**Searching point defects in crystals that contain sulfur for a target change in volume per atom**

The target is a change in volume per atom of 1.056 %, with a tolerance of 0.200 %, among 12 point defects in crystals that contain sulfur. Each candidate is calculated in turn with r2SCAN+D3(BJ) in VASP.

Each candidate's distance to the site's neighbours comes from earlier calculations and is shown in the following table.

```
candidate   crystal structure                      defect  mean distance to neighbours (Å)
TaSnSe2S2                  Pm  Sb-doped, cell of 24 atoms                             2.93
PtSnS4                   C2/m  As-doped, cell of 36 atoms                             2.54
Sn2Te2SeS                P3m1                    12.5% Bi                             2.78
Sn2Se3S                  P2/m                    12.5% Sb                             2.70
TaS2                 P6_3/mmc  Te-doped, cell of 24 atoms                             2.80
NbW3Se6S2                P3m1   P-doped, cell of 36 atoms                             2.40
Sb2AsS2                  C2/m  Bi-doped, cell of 30 atoms                             2.86
TiSn2Se2S4               P3m1                    12.5% Al                             2.51
ZrHfTeS3                 P3m1   V-doped, cell of 24 atoms                             2.45
WMo3Se2S6                Pmm2  Bi-doped, cell of 24 atoms                             2.86
HfSeS                    P3m1  Br-doped, cell of 27 atoms                             2.80
Sn4SeS7                    Pm  Sb-doped, cell of 24 atoms                             2.65
```

Earlier results for point defects in crystals that contain sulfur show that those with a larger distance to the site's neighbours mostly have a larger change in volume per atom. This guides the choice of candidates. The first candidate is P-doped NbW3Se6S2, and its change in volume per atom comes out as -0.519 %. Too low. The search turns to As-doped PtSnS4, whose distance to the site's neighbours of 2.54 Å is larger, and finds -0.913 %. Contrary to the rule of thumb, As-doped PtSnS4 took the value further from the target. Clearly distance to the site's neighbours does not decide everything, and the search continues. With the result too low, Sn2Se3S with 12.5% Sb follows, having a larger distance to the site's neighbours of 2.70 Å. It gives 0.516 %. A straight line through the last two results puts the target at a distance to the site's neighbours of about 2.76 Å. Of the remaining candidates, Sn2Te2SeS with 12.5% Bi comes nearest (2.78 Å), and it gives 0.989 %. This is the crystal that was looked for, so the search ends here.